Candidates from 10 crystals of space group Pnma that contain selenium are calculated one by one with PBEsol in GPAW until one has a band gap of 0.8 eV within 0.1 eV. From earlier calculations, the candidates have the following formation energies.

| candidate | formation energy (eV/atom) |
|---|---|
| AlHSe2 | -0.504 |
| ZnSeO3 | -1.085 |
| TiSe | -1.209 |
| BiSeCl | -0.668 |
| FeHSe2 | -0.175 |
| La2Se2O | -2.574 |
| Bi2Se3 | -0.358 |
| SbSeI | -0.418 |
| BiSbSe3 | -0.307 |
| MnSe2 | -0.401 |

The choice uses the trend found earlier for crystals of space group Pnma that contain selenium: a higher formation energy mostly comes with a smaller band gap. First, BiSeCl is calculated, giving 1.5 eV. A higher formation energy should lower the result, so FeHSe2 (-0.175 eV/atom) is calculated next, giving 0.0 eV. A straight line through the last two results puts the target at a formation energy of about -0.438 eV/atom. Of those left, SbSeI (-0.418 eV/atom) comes nearest and gives 1.0 eV. A straight line through the last two points gives a formation energy of about -0.369 eV/atom. We take Bi2Se3, whose formation energy of -0.358 eV/atom is nearest among those left, and obtain 0.9 eV. The search therefore ends here, with this crystal as the one sought.